The aim is to find the share of Nb replaced by V at which Nb6CoRh (Pm-3) has a transverse speed of sound of 3.366 km/s (within 0.040 km/s), using r2SCAN calculations carried out with the unnamed code. Runs are restricted to 0, 16.7, 50, 83.3 and 100 %.

The search begins at 83.3 %, where the result is 3.693 km/s. One value that is too high does not indicate how the setting should change, so 100 % is tried next and gives 3.926 km/s. From a straight line through the two most recent results, the target should be met at roughly 60 %. At 50 %, the nearest available setting, the result is 3.369 km/s. The result meets the target of 3.366 km/s within the tolerance, which ends the search.